How the biaxial strain in the (100) plane changes the strain normal to the plane of GeSnO4 (P2_1/c)

In this example we search for a value of the biaxial strain in the (100) plane. At that value, the strain normal to the plane of GeSnO4 (P2_1/c) should be 0.53 %, give or take 0.10 %. We use PBE in VASP for every run. Only the following settings can be chosen for a run: -1.5, -0.75, +0.75 and +1.5 %.

Our starting point is +1.5 %. There the calculation gives −0.99 %.

The current value is too low. Here the physics helps, since a crystal that is stretched in a plane usually gets thinner across it. The next setting is therefore −0.75 %. It gives 0.53 %. This result is within the tolerance. No more runs are needed.